# Setting the mean nearest-neighbour distance of Al4CoCu2Ir (P4mm) by biaxial strain in the (001) plane

At which biaxial strain in the (001) plane does the mean nearest-neighbour distance of Al4CoCu2Ir (P4mm) reach 2.529 Å, within 0.002 Å? Calculations with PET-OMat-S in UPET 0.3.1 answer this question. Runs are restricted to -2.4, -1.2, 0, +1.2 and +2.4 %, and no intermediate settings can be computed.

The search begins at 0 %, which gives 2.543 Å. Because stretching a crystal usually moves its atoms apart, a value that is too high calls for a move toward −1.2 %. The run there gives 2.535 Å. The last two runs, joined by a straight line, point to about −2.1 %. Taking the nearest setting, −2.4 %, gives 2.530 Å. The target of 2.529 Å is met within the tolerance, and no further runs are needed.